Setting the mean nearest-neighbour distance of Sc2Te2Se (P-6m2) by biaxial strain in the (0001) plane

Objective: find the biaxial strain in the (0001) plane at which the mean nearest-neighbour distance of Sc2Te2Se (P-6m2) reaches 2.774 Å, within 0.003 Å. Method: PET-OMAD-S calculations in UPET 0.3.1. Calculations can be carried out for -2, -1, 0, +1 and +2 % only, and at no other setting.

The search starts at 0 %, which gives 2.762 Å. Status: too low. Because stretching a crystal usually moves its atoms apart, the search moves to +1 %, which yields 2.775 Å. This is within tolerance of the target, and the search ends.